**Choice of the share of Si replaced by Ge for a prescribed lattice parameter c of SiPbC2 (P3m1)**

The target is a lattice parameter c of 5.710 Å ± 0.004 Å for SiPbC2 (P3m1). The share of Si replaced by Ge is varied and each setting is evaluated with PET-MAD-S 1.6+D3(BJ) in UPET 0.3.1. Calculations are available only at the following settings: 0, 33.3, 66.7 and 100 %.

The search starts at 33.3 %, giving 5.727 Å.

The result is above the target. A single run does not indicate the direction, so 0 % is tested next, giving 5.708 Å. This meets the target of 5.710 Å within tolerance, and the search stops.